## How the biaxial strain in the (001) plane controls the static permittivity of NaBr (rock salt)

In this exercise we ask at which biaxial strain in the (001) plane the static permittivity of NaBr (rock salt) reaches 8.09, within 0.06. We answer the question with PBE calculations in VASP 6.6.1. Keep in mind that runs are available only at -1.2, 0, +1.2 and +2.4 %, so the answer has to be one of these values.

A first run at 0 % gives a value of 6.98. The result falls short of the target. To find out which way to move, we need a second run, at +1.2 %, and this one gives 7.34. We are closer now, but not yet there, so we continue in the same direction to +2.4 % and obtain 8.08. That is close enough to the target of 8.09, and the search stops after three runs.